Using PBE in FLEUR MaX-R8.1, we search for the biaxial strain in the (110) plane at which the minimum direct gap of PbSe (rock salt) equals 0.31 eV within 0.01 eV. Before these calculations, all structures had been relaxed with PBEsol. At present, runs can be done only at -0.8, 0, +0.8 and +1.6 %.

Starting at -0.8 % gives 0.21 eV. Since the first run, at an extreme setting, came out too low, settings on only one side are left. Next: +0.8 %, giving 0.28 eV. A linear estimate from the last two runs puts the target near +1.49 %. We run at +1.6 %, the closest available setting, and get 0.31 eV. That lies within tolerance of the target of 0.31 eV. The search ends after three runs.

All runs described above, in the order made:

| strain (%) | minimum direct gap (eV) |
|---|---|
| -0.8 | 0.21 |
| 0.8 | 0.28 |
| 1.6 | 0.31 |